# Setting the electron affinity of SiC (zinc blende) by thickness of a hydrogen-capped film with (110) faces

The aim is to find the thickness of a hydrogen-capped film with (110) faces at which SiC (zinc blende) has an electron affinity of 3.242 eV within 0.040 eV, using r2SCAN+D4 calculations in VASP 6.6.1. Crystal structures were taken from earlier PBEsol relaxations. Runs are available only at 6.2, 9.3, 12.3 and 15.4 Å.

Run 1 at 12.3 Å: 3.099 eV. This is too low, and one run does not show which way to go, so a second run is made at 6.2 Å. It gives 2.515 eV. The direction was wrong. A run at 15.4 Å, on the opposite side, gives 3.228 eV. The value falls inside the tolerance, and the search ends here.